# Density among crystals with the fluorite structure

The question here is which of 11 crystals with the fluorite structure reaches a density of 5.0 g/cm³, give or take 0.2 g/cm³. We calculated the density one candidate at a time, using SCAN in VASP. The known mean atomic mass values of the candidates are these:

| candidate | mean atomic mass (u) |
|---|---|
| NiSi2 | 38.29 |
| HgF2 | 79.53 |
| CoGe2 | 68.06 |
| PbH2 | 69.74 |
| BiO2 | 80.33 |
| BaF2 | 58.44 |
| CaF2 | 26.02 |
| BaH2 | 46.45 |
| TiH2 | 16.63 |
| CaCl2 | 36.99 |
| SbO2 | 51.25 |

Our choice was guided by earlier results for crystals with the fluorite structure, where those with a higher mean atomic mass mostly also have a higher density. We started with CaF2, which gives 3.3 g/cm³. This is too low, so next we tried a crystal with a higher mean atomic mass: CaCl2, whose mean atomic mass is 36.99 u. It gives 2.5 g/cm³. For CaCl2, the result moved away from the target, against the rule of thumb, so the mean atomic mass is not all that counts. We carried on with the search. A higher mean atomic mass should raise the result. Candidate BaF2 (58.44 u) gives 4.9 g/cm³. So this is the crystal we were looking for.